**Searching crystals that contain gallium for a target band gap**

For 10 crystals that contain gallium, LAK calculations in VASP 6.6.1 determine the band gap one crystal at a time until one matches 5.12 eV within 0.20 eV. The crystal structures come from an earlier relaxation with PBEsol.

The table below lists the mean atomic mass of each candidate, which is already known.

| candidate | mean atomic mass (u) |
|---|---|
| AlGaCoPd (P4mm) | 65.5 |
| Ga2In3AsN4 (Imm2) | 61.5 |
| AlGaO3 (R3c) | 28.9 |
| Ga5As4P (R3m) | 67.9 |
| Hf4GaN3 (P6_3/mmc) | 103.2 |
| AlGa2InO6 (Pm) | 37.7 |
| Ga5SbAs6 (Pmm2) | 76.7 |
| Al3GaO6 (R3) | 24.7 |
| TbGaAg2 (Heusler) | 111.1 |
| AlGaIn2O6 (P-6m2) | 42.2 |

Earlier results for crystals that contain gallium show that those with a higher mean atomic mass mostly have a smaller band gap. This guides the choice among the candidates.

The first candidate is Hf4GaN3, with a band gap of 0.00 eV. That is too low, so the next candidate has a lower mean atomic mass: AlGa2InO6, at 37.7 u. It gives 2.80 eV. Since the value is too low, we move to a lower mean atomic mass and calculate Al3GaO6 (24.7 u), which yields 5.98 eV. From a straight line through the last two points, the target lies at a mean atomic mass near 28.2 u. The nearest remaining crystal, AlGaO3 at 28.9 u, returns 5.01 eV. This crystal reaches the target of 5.12 eV within the tolerance, and the search stops.